At which strain along [001] under uniaxial stress does Sr2NbRuO6 (P4/mmm) have a uniaxial stress of -5.2 GPa? A deviation of up to 0.8 GPa is accepted. The search uses PBEsol calculations run in VASP 6.6.1. Runs are possible only at the following settings: -2, -1, +1 and +2 %.

The first setting is +2 %. It yields 4.9 GPa. The current value is too high. It is known that more stretching needs more tensile stress. The next setting is chosen on that basis. The run uses -1 %. It gives -2.9 GPa. By a straight line through the last two points, the target lies near -1.9 %. -2 % is the nearest setting available. It yields -6.8 GPa. The search ends without a match. The target, -5.2 GPa, falls between the results for -2 % and -1 %. These two settings are adjacent. Neither lies within the tolerance. The best result is -6.8 GPa, obtained with -2 %. Interpolating linearly gives about -1.6 %.

Below, the runs are listed in the order in which they were carried out.

| strain (%) | uniaxial stress (GPa) |
|---|---|
| 2 | 4.9 |
| -1 | -2.9 |
| -2 | -6.8 |